Worked solution: matching the minimum direct gap of LiH (rock salt) by choice of thickness of a film with (110) faces

I want the thickness of a film with (110) faces at which LiH (rock salt) has a minimum direct gap of 2.854 eV, to within 0.020 eV. To find it, I run LDA calculations in ABINIT. I did not relax the structures again, as this had been done beforehand with PBE. Runs are only possible at 5.7, 8.5, 11.4 and 14.2 Å.

The first run, at 11.4 Å, gives 2.727 eV.
The result falls short of the target. I do not yet know the direction, so I try 14.2 Å next, giving 2.696 eV.
The last step went the wrong way, so I try 8.5 Å on the other side. It gives 2.866 eV.
I am now within the tolerance of the target and stop after three runs.

I collect all of these runs in the following table, in the order in which I made them.

```
thickness (Å)  minimum direct gap (eV)
11.4                             2.727
14.2                             2.696
8.5                              2.866
```